We wish to know the biaxial strain in the (0001) plane at which the onset of strong absorption of Ba2BiSbO6 (R-3) comes to 4.57 eV, give or take 0.01 eV. Calculations with r2SCAN (shifted to the G0W0@HSE06 gap), carried out in VASP 6.6.1, will settle the question. Runs are available at -1, -0.5, 0, +0.5 and +1 % only, so the answer must be sought among these settings.

The first run, at -0.5 %, gives 4.55 eV. Too low so far. To learn which way the value moves, we add a run at +0.5 %, which yields 4.51 eV. A straight line through the last two runs reaches the target at about -1.00 %. The nearest available setting is -1 %, which gives 4.57 eV. This lies within the tolerance, so we are finished after three runs.